The goal is a band gap of 0.8 eV, within 0.1 eV. The candidates are 15 crystals that contain indium. We calculate them one after the other with PBEsol, using GPAW 26.7.0. Structure relaxation was a separate step. It used another method, PBE. Below is the mean atomic mass of each candidate. These values are already known.

```
candidate           mean atomic mass (u)
In2Se3 (R-3c)                         93
GaIn2Sb2As (Cm)                      103
Ga3InN4 (Cm)                          48
Y2GaInO6 (P-6m2)                      46
AlIn2BN4 (Cm)                         40
InTlTe2 (I4/mcm)                     144
Al2GaInAs2P2 (R3m)                    56
Sc3GaInN5 (Cm)                        39
Ga3InSb3P (R3m)                       90
InF3 (R-3c)                           43
AgInTe2 (I-42d)                      119
InGeBiSe4 (I-4m2)                    102
GaIn2AsN2 (P3m1)                      67
Al4GaIn3As2P6 (Cm)                    54
InB2P3 (R3)                           38
```

Which candidate comes next? For crystals that contain indium, earlier results help. A higher mean atomic mass there mostly means a smaller band gap.

First we calculate Al4GaIn3As2P6. Its band gap is 1.0 eV. Too high. We move to a higher mean atomic mass and choose Al2GaInAs2P2, whose mean atomic mass is 56 u. The result is 0.8 eV. So this crystal is the one we wanted. We stop.